The aim is to find the strain along [100] under uniaxial stress that brings the band gap of Ag4SiGeS6 (P1) to 0.699 eV, within 0.009 eV. This is done by a sequence of calculations with PBEsol in VASP. The settings open to calculation are restricted to -2, -1, 0, +1 and +2 %.

A first calculation is made at +1 %, giving 0.658 eV.

The result lies below the target, and one run does not indicate the direction of change. A second run is therefore made at 0 %, giving 0.705 eV.

The tolerance is thereby met, and no further runs are needed.

The setting at which exactly 0.699 eV would be reached is estimated by interpolation between the runs as about +0.13 %.